### Tuning the electronic permittivity of BaTiO3 (P4mm) through the pressure

I looked for the pressure at which BaTiO3 (P4mm) has an electronic permittivity of 6.643, within 0.020. The runs used PBEsol in VASP. Keep in mind that the settings are limited to 0, 2, 4 and 8 GPa.

The starting point was 0 GPa, which gave 6.284. The value from the first run was too low, and that run already used an extreme setting. So the search can only go one way. 4 GPa comes next and gives 6.483.

Drawing a straight line through the last two points gives about 7.2 GPa. The closest I could run was 8 GPa, which gave 6.641. This lies within the tolerance of the target. The search took three runs.